At which biaxial strain in the (010) plane does the volume per atom of AlFe3Mo3Ge (Pm) come to 14.05 Å³, within 0.02 Å³? Calculations with PET-OMat-S, performed in UPET, are used to answer this. Calculations are available only at the following settings: 0, +0.8, +1.6 and +2.4 %.

An initial run is made at 0 % and gives 13.90 Å³. With the result too low, the next setting is chosen on the side indicated by physics: stretching a crystal usually gives it more volume. The run at +1.6 % returns 14.17 Å³.

Using a linear estimate from the last two runs, the target lies at about +0.89 %. The nearest available setting, +0.8 %, gives 14.04 Å³. This satisfies the tolerance, and the search is concluded.

The table below lists each run described above, in the order performed.

```
strain (%)  volume per atom (Å³)
0                          13.90
1.6                        14.17
0.8                        14.04
```